We determine, with PBE in VASP, the share of In replaced by Al at which In4BP5 (Cm) attains a density of 3.552 g/cm³ to within 0.100 g/cm³. The accessible settings are restricted to 0, 25, 50, 75 and 100 %.

At 75 %, the result is 3.043 g/cm³. Too low, but the trend is not yet known. A second run at 25 % yields 4.101 g/cm³. The last two results, joined by a straight line, meet the target near 51 %. At 50 %, the closest available setting, the value is 3.610 g/cm³. This meets the target of 3.552 g/cm³ within tolerance, ending the search after three runs.

The complete sequence of runs is given in the following table.

```
share replaced (%)  density (g/cm³)
75                            3.043
25                            4.101
50                            3.610
```